## Adjusting the share of Sr replaced by Ba until SrAlSiH (P3m1) has the wanted linear thermal expansion coefficient at 300 K

At what share of Sr replaced by Ba does SrAlSiH (P3m1) reach a linear thermal expansion coefficient at 300 K of 13.10 ×10⁻⁶/K, to within 0.10 ×10⁻⁶/K? I run PET-OMAD-S calculations in UPET to answer that. Keep in mind that the setup allows 0, 33.3, 66.7 and 100 % and nothing else.

Starting at 0 %, I get a value of 15.44 ×10⁻⁶/K.

The first run was made at an extreme of the available settings, and the value obtained was too high. Only the settings on one side therefore remain, and 66.7 % is taken next. It gives 14.50 ×10⁻⁶/K.

The step helps but falls short, so 100 % is next. It gives 13.09 ×10⁻⁶/K.

That is within the tolerance, and the search stops here.

Interpolating between the results, I estimate exactly 13.10 ×10⁻⁶/K at about 99.8 %.